Calculations with Stillinger-Weber in LAMMPS 22 Jul 2025 are used to find the biaxial strain in the (0001) plane at which the density of Zn2SeS (P3m1) comes to 4.758 g/cm³, within 0.008 g/cm³. For this question, results can be obtained at -1, 0, +1 and +2 % only.

A first run was made at 0 %, giving 4.707 g/cm³.

Because stretching a crystal usually lowers its density, a value that is too low indicates on which side the next setting should lie. The run is therefore made with -1 %. It gives 4.760 g/cm³. The result lies within the tolerance of the target, and no further runs are made. In total, two runs were required.